**PbO2 (Pa-3): mean nearest-neighbour distance controlled by strain along [001] under uniaxial stress**

A series of PBEsol calculations with Quantum ESPRESSO was used to identify the strain along [001] under uniaxial stress at which the mean nearest-neighbour distance of PbO2 (Pa-3) comes to 2.1800 Å, within 0.0008 Å. Calculations are available only at the following settings: 0, +1.5, +3 and +4.5 %.

At 0 %, the calculation gives 2.1923 Å. Since the initial calculation was performed at the extreme setting and already exceeded the target, the search could continue in one direction only. The setting +3 % was examined next and yielded 2.1804 Å. The tolerance is thus satisfied, and the search terminates after two runs.